The question addressed here is at which biaxial strain in the (010) plane the band gap of LiAgS (Cmcm) reaches 1.336 eV, within 0.010 eV, and it is answered by LDA calculations in VASP 6.6.1. Calculations are available only at -2, -1, 0, +1 and +2 %, so the answer can be given only in terms of these settings.

The first run, at +1 %, gives 1.398 eV. This value is above the target, and to find out which way to proceed a second run is made at -1 %, which gives 1.269 eV. The last two runs, joined by a straight line, suggest that the target lies at about 0.0 %. The next run therefore uses 0 %, the nearest setting available, and gives 1.341 eV. Since this agrees with the target of 1.336 eV within the tolerance, no further runs are needed.